I ask at which biaxial strain in the (001) plane the volume per atom of GaIn3N4 (Cm) reaches 15.154 Å³, within 0.030 Å³, and answer it with CHGNet 0.3.0 calculations in the chgnet package. Calculations can be done at -2.4, -1.2, 0, +1.2 and +2.4 % and at no other settings.

A first calculation at 0 % yields 14.899 Å³. Because stretching a crystal usually gives it more volume, a value that is too low tells me which side to search. I choose +2.4 % and obtain 15.169 Å³. With this value inside the tolerance, the search is complete after two runs.